The aim is to find the biaxial strain in the (001) plane at which Ni3Sn2 (Pnma) has an in-plane stress of -4.0 GPa to within 0.6 GPa. Each run is a PET-MAD-S 1.6 calculation in UPET 0.3.1. The accessible settings are limited to -2, -1, +1 and +2 %.

A first calculation at +2 % returns 4.3 GPa.

Because more stretching needs more tensile stress, a value that is too high points to -1 % as the next setting. That run gives -2.6 GPa.

The last two runs, joined by a straight line, point to about -1.6 %. At -2 %, the nearest setting available, the result is -5.6 GPa.

Neither -2 % nor -1 % gives a result within the tolerance, although the target of -4.0 GPa lies between them and no setting exists in between. The best is -1 %, with -2.6 GPa. A straight line through both results meets the target at roughly -1.5 %.